Biaxial strain in the (0001) plane as a control on the mean nearest-neighbour distance of Mn4S3O3 (R32)

The aim here is to find the biaxial strain in the (0001) plane at which Mn4S3O3 (R32) attains a mean nearest-neighbour distance of 2.1217 Å, to within 0.0010 Å. The mean nearest-neighbour distance is computed with PBE in GPAW. Calculations are available only at the following settings: -1.5, 0, +1.5 and +3 %.

At +1.5 %, the initial run returns 2.1141 Å. The current value is too low, and the physics offers a clear guide here: stretching a crystal usually moves its atoms apart. Following this, the search turns to +3 %, where the value is 2.1220 Å. This meets the target of 2.1217 Å within the tolerance, which concludes the search after two runs. To reach exactly 2.1217 Å, an interpolation between the runs suggests a setting of about +2.94 %.